### Which of the crystals that contain cadmium reaches the wanted effective hole mass

We search 9 crystals that contain cadmium for an effective hole mass of 0.87 mₑ within 0.03 mₑ, running rev-vdW-DF2 in Quantum ESPRESSO 7.5 for one candidate after another. The minimum direct gap of each candidate is known from earlier calculations:

| candidate | structure | minimum direct gap (eV) |
|---|---|---|
| CdPbSeS | R3m | 1.228 |
| CdPb2I6 | P3m1 | 2.009 |
| CdPbCl4 | P2/m | 3.532 |
| CdPb2Br6 | P3m1 | 2.202 |
| CdSnO2 | P4/nmm | 1.321 |
| Cd3Bi2S2Cl8 | C2/m | 2.725 |
| CdPSe3 | R-3 | 1.247 |
| CdSnI3Br | Cm | 2.180 |
| CdPbSe2 | P3m1 | 1.061 |

For crystals that contain cadmium, earlier results link a larger minimum direct gap to a larger effective hole mass in most cases. This trend guides which candidate is tried next.

We start with CdPbCl4. Its effective hole mass comes out as 1.43 mₑ. Too high. The next candidate, CdPb2Br6, has a smaller minimum direct gap of 2.202 eV and gives 1.05 mₑ. Joining the last two results by a straight line gives a minimum direct gap of about 1.572 eV. CdSnO2, with 1.321 eV, is nearest among those left and yields 0.78 mₑ. The value falls short. CdPb2I6, with a larger minimum direct gap of 2.009 eV, is tried next and gives 0.86 mₑ. This is the crystal the search was looking for.